For TaWMoN3 (R3), the biaxial strain in the (0001) plane is varied until the mean nearest-neighbour distance reaches 2.1978 Å within 0.0009 Å, with each run calculated by optB88-vdW in VASP. The choice is limited to -1.5, -0.75, 0, +0.75 and +1.5 %, because runs were possible only at these settings.

At 0 %, the first calculation gives 2.2030 Å.
Up to this point the value was too high. It is known that stretching a crystal usually moves its atoms apart, so the search moved to -0.75 % and obtained 2.1984 Å.
The difference from the target is within the tolerance, and the search was complete after two runs.